**Finding the share of S replaced by Se that gives InS (Pnnm) a chosen lattice parameter a**

At which share of S replaced by Se does the lattice parameter a of InS (Pnnm) reach 4.4725 Å, within 0.0020 Å? Calculations with PBEsol in the unnamed code answer this. The choice is limited to 0, 25, 50, 75 and 100 %, since runs are possible only there.

Starting at 25 %, the value is 4.4221 Å. Too low, but a single run gives no direction. A second run at 0 % gives 4.3763 Å. A straight line through the last two runs reaches the target at about 53 %. The nearest available setting, 50 %, gives 4.4647 Å.

Since the last step fell short, the search moves on to 75 %, which gives 4.4666 Å. The last step went the right way but not far enough, so the next run is at 100 %. It gives 4.4713 Å. That is close enough to 4.4725 Å. The search needed five runs in all.